The aim is a Debye temperature of 382.79 K, within 10.00 K, among 13 crystals that contain copper. Each candidate gets its own PBEsol calculation in VASP.

For guidance, the table gives the known mean atomic mass of every candidate.

```
candidate        structure  mean atomic mass (u)
ScGaCu2O4             R-3m                  38.2
CuAg2SeC3S2N3           Cm                  41.7
Li2CuSb              F-43m                  49.8
NiCu2Hg             P4/mmm                  96.6
CuH               wurtzite                  32.3
CuBTe2               I-42d                  82.4
CuTe           zinc blende                  95.6
Cu3SbTe4             P-43m                 102.8
Cu2SnBi              P-6m2                 113.7
LaY2Cu3O6             C2/m                  50.3
Al2GaCu3O6            C2/m                  34.2
Al2Cu2TeS3              C2                  50.6
Cu2SiO3             Cmc2_1                  33.9
```

Previous data on crystals that contain copper link a higher mean atomic mass to a lower Debye temperature in most cases, and that steers which candidate comes next. A first calculation on CuAg2SeC3S2N3 returns 201.73 K. Too low. Next is CuH, which has a lower mean atomic mass (32.3 u), giving 379.41 K. Close enough to 382.79 K. This crystal is the one, found after two runs.